This memo tracks a search on W4Si7Ge (Amm2). The pressure is varied until the lattice parameter c is 7.886 Å within 0.003 Å. All runs use MACE-MPA-0 in MACE 0.3.16. Runs are possible at 0, 2, 4 and 8 GPa only.

Run 1 at 2 GPa gives 7.901 Å. Current result: too high. From physics, pressure usually shortens the lattice parameters. So the search moves to 4 GPa. Result: 7.886 Å. The result is close enough to 7.886 Å. The search ends here, after two runs.